**Finding a crystal with a given density among crystals that contain oxygen**

The task is to find which of 12 crystals that contain oxygen has a density of 5.27 g/cm³, within 0.20 g/cm³. For this, the density of one candidate after another is calculated with LDA, using GPAW 26.7.0.

Each candidate has a known mean atomic mass, and these values are listed in the following table.

| candidate | mean atomic mass (u) |
|---|---|
| Sr2NbWO6 (P4/m) | 55 |
| Sr2NbSnO6 (P4/mmm) | 48 |
| LuNbO4 (P-4m2) | 55 |
| HfO2 (P4_2/nmc) | 70 |
| NbAlO4 (P2/c) | 31 |
| Fe2O3 (R-3c) | 32 |
| AlSiGeO6 (P2) | 25 |
| CaNbSO2 (P4/mmm) | 39 |
| SrTiSnPbO6 (I-4) | 56 |
| MgZnO2 (P-4m2) | 30 |
| WO3 (Cmcm) | 58 |
| Li2GeO3 (Cmc2_1) | 22 |

For crystals that contain oxygen, the mean atomic mass and the density have mostly risen together in earlier results: a higher mean atomic mass went with a higher density. The next candidate is chosen on this basis.

A value of 8.59 g/cm³ is obtained for LuNbO4, the first candidate.

The value is too high. The next candidate is therefore Fe2O3, whose mean atomic mass of 32 u is lower, and 6.45 g/cm³ is found for it.

The result lies above the target. For this reason AlSiGeO6 is taken next, as its mean atomic mass is lower (25 u). A value of 2.61 g/cm³ is obtained.

From the last two results, a straight line suggests a mean atomic mass of about 30 u. The candidate closest to this is MgZnO2, with 30 u, and a value of 4.45 g/cm³ is found.

A straight line through the last two results puts the target at a mean atomic mass of about 32 u. Of the remaining candidates, NbAlO4 comes nearest, with 31 u, and gives 5.23 g/cm³.

This result lies within the tolerance, and the search among the crystals is stopped here after five runs.